### How to pick, from crystals that contain germanium, a crystal with a chosen band gap

The task is to pick, from 12 crystals that contain germanium, the one whose band gap is 1.77 eV within 0.08 eV. We work through the candidates one by one, using LDA in FLEUR. The geometry of each crystal comes from an earlier relaxation with HSE06, a separate method.

We already have the mean atomic mass for all the candidates, as listed here.

| candidate | structure | mean atomic mass (u) |
|---|---|---|
| ZnGeSb2 | I-42d | 95.4 |
| Mg2Ge2SbAs2P | C2 | 62.1 |
| GeO2 | rutile | 34.9 |
| MgGeAsP | I2_12_12_1 | 50.7 |
| Zn2GeSnO6 | R3 | 41.8 |
| ZnGeAs2 | I-42d | 72.0 |
| Sc2Ge2O7 | C2/m | 31.6 |
| TiPtGe | half-Heusler | 105.2 |
| SiGe | P-3m1 | 50.4 |
| GeSnC2 | P-4m2 | 53.8 |
| Nb2Co2SiGe | P-4m2 | 67.4 |
| TiNiGe | half-Heusler | 59.7 |

Earlier results for crystals that contain germanium show that those with a higher mean atomic mass mostly have a smaller band gap. We can use this to guide our choice.

Our first calculation is for ZnGeAs2, with a result of 0.00 eV. The result is below the target. Following the rule of thumb, we move to a lower mean atomic mass and choose GeO2 (34.9 u), which gives 1.78 eV. This lies within the tolerance, so the search ends with this crystal.